# GaInO3 (Cmc2_1): transverse strain as controlled by strain along [100] under uniaxial stress

Using rVV10 in the unnamed code, the strain along [100] under uniaxial stress was adjusted from run to run to bring the transverse strain of GaInO3 (Cmc2_1) to -0.811 %, within 0.080 %. The available settings are limited to -1.5, -0.75, +0.75 and +1.5 %.

Run 1 is at +0.75 % and gives -0.389 %. It is known that a crystal that is stretched in one direction usually shrinks across it. As the value at this point was too high, +1.5 % was chosen next and returned -0.799 %. This is within the tolerance of the target, so the search ends here.